For Sr2HfTiO6 (P4/mmm), we look for the strain along [100] under uniaxial stress that brings the transverse strain to 0.51 %, allowing a tolerance of 0.05 %. Each run is a SevenNet-0 calculation in SevenNet. We are restricted here to a fixed set of settings, namely -2, -1, +1 and +2 %.

A first run at +2 % gives a value of -0.50 %. The result is too low. Physics helps with the next choice here: a crystal that is stretched in one direction usually shrinks across it. Following this, we move to +1 %, which gives -0.25 %. By a linear estimate through the last two runs, the target lies near -2.0 %. The run at -2 %, the nearest available setting, gives 0.53 %. The result is within the tolerance of the target value, so no further runs are needed. In total the search took three runs.

The table below lists all the runs described above, in the order in which they were carried out.

<table>
<tr><th>strain (%)</th><th>transverse strain (%)</th></tr>
<tr><td>2</td><td>-0.50</td></tr>
<tr><td>1</td><td>-0.25</td></tr>
<tr><td>-2</td><td>0.53</td></tr>
</table>